# The elastic constant C44 of crystals of three elements and a search for a target value

I have 15 crystals of three elements to choose from and want one with an elastic constant C44 of 31 GPa, within 5 GPa. The elastic constant C44 is calculated with PET-OMat-S in UPET, candidate by candidate. For each candidate, the volume per atom is known from earlier calculations and is given here.

```
candidate          volume per atom (Å³)
Al4Ni5Cu (P4/mmm)                11.846
Sc4InN5 (R-3m)                   11.826
MgZnSe2 (P3m1)                   25.312
Ni2CuMo (Heusler)                12.270
V2FePd (P4/mmm)                  12.997
Cu6RhIr (P-6m2)                  12.572
Ti2MnRh (P4/mmm)                 13.997
Sc5FeN6 (P-3m1)                  10.793
Nb3CN (R3m)                      12.994
MgZn3Se4 (P3m1)                  24.445
VMnC (I-4m2)                     10.459
YMnC (P4/nmm)                    15.009
GaInP2 (P3m1)                    23.643
In2BP3 (I-4m2)                   20.687
Hf2PN (R-3m)                     14.685
```

I choose the next candidate using a trend from earlier results: in crystals of three elements, a larger volume per atom mostly comes with a lower elastic constant C44.

1. I start with Al4Ni5Cu, whose elastic constant C44 comes out as 117 GPa.
2. To bring the value down, I go to a crystal with a larger volume per atom: GaInP2 (23.643 Å³). It gives 32 GPa.

This candidate is the one I wanted, found after two runs.